**Screening crystals of space group Pmm2 for a target band gap**

Which of 10 crystals of space group Pmm2 has a band gap of 2.86 eV, within 0.10 eV? To find out, the band gap is calculated with rSCAN in VASP, one candidate at a time. These calculations started from structures already relaxed with r2SCAN. The table below lists the mean atomic mass of each candidate, which is already known.

| candidate | mean atomic mass (u) |
|---|---|
| TaNbSe5 | 96 |
| SiSn | 73 |
| Nb3VCN3 | 48 |
| Mo2AsN | 70 |
| Sr2ZrTiO6 | 41 |
| BaSrZrTiO6 | 46 |
| Nb3Al2Mo3 | 78 |
| Sr2TiSnO6 | 44 |
| TaNbS5 | 62 |
| TaNbO5 | 51 |

In earlier calculations on crystals of space group Pmm2, a higher mean atomic mass has mostly been accompanied by a smaller band gap, which gives the search a sensible direction.

The calculation begins with Sr2TiSnO6 and returns 2.57 eV. The result falls short, which calls for a crystal with a lower mean atomic mass. The choice falls on Sr2ZrTiO6, at 41 u, and the calculation gives 2.82 eV. With that, the target of 2.86 eV is met within the tolerance, and the search has found its crystal after two runs.